The aim is to find the pressure that gives Ag (hcp) a lattice parameter a of 2.828 Å, to within 0.002 Å. Runs with PBEsol in VASP settle the question. Runs are available only at the following settings: 0, 1.5, 3 and 4.5 GPa.

The first calculation is done at 0 GPa and comes out at 2.849 Å. The value so far is too high. Since pressure usually shortens the lattice parameters, the next setting to try is 3 GPa, and it gives 2.828 Å. That falls within the tolerance, which completes the search in two runs.